### A crystal with a chosen maximum zone-centre phonon frequency without LO shift among crystals that contain potassium

Which of 16 crystals that contain potassium has a maximum zone-centre phonon frequency without LO shift of 521 cm⁻¹, within 30 cm⁻¹? Each candidate is calculated in turn. The calculations use PET-OMat-S in UPET 0.3.1. The table below shows the bulk modulus for each candidate. These values come from earlier calculations.

| candidate | bulk modulus (GPa) |
|---|---|
| KYCr2O6 (P4/mmm) | 156.45 |
| K3BaSe2Br (P4/mmm) | 20.23 |
| KLiHfN2 (P-4m2) | 58.76 |
| K3Fe2Cl7 (I4/mmm) | 21.82 |
| KSbSO2 (P4mm) | 54.70 |
| K2CuPbBr6 (Fm-3m) | 25.10 |
| KPd2As2 (P4/mmm) | 59.22 |
| KMnRuAs2 (I-4m2) | 39.83 |
| KOs2S6 (Fd-3m) | 53.41 |
| KPb2Br5 (I4/mcm) | 13.37 |
| K5Sr2Bi3 (I4/mmm) | 13.99 |
| RbKDy2S4 (C2/m) | 42.98 |
| K2BiSbS4 (C2/m) | 38.55 |
| KCuH3 (cubic perovskite) | 56.45 |
| K4BeAsP (R3m) | 16.39 |
| KHgCO3F (P-6m2) | 52.49 |

The candidates are crystals that contain potassium. For such crystals that contain potassium, earlier results link a higher bulk modulus with a higher maximum zone-centre phonon frequency without LO shift in most cases. The choice relies on this link.

The search starts with KLiHfN2. The result is 600 cm⁻¹. Too high. The next pick is KOs2S6, whose bulk modulus is lower, at 53.41 GPa. The result is 439 cm⁻¹. The result is below the target. So a crystal with a higher bulk modulus comes next: KCuH3, at 56.45 GPa. It yields 977 cm⁻¹. That is too high. The next candidate has a lower bulk modulus. It is KSbSO2, with a bulk modulus of 54.70 GPa. It gives 526 cm⁻¹. This crystal is the one sought. The search ends.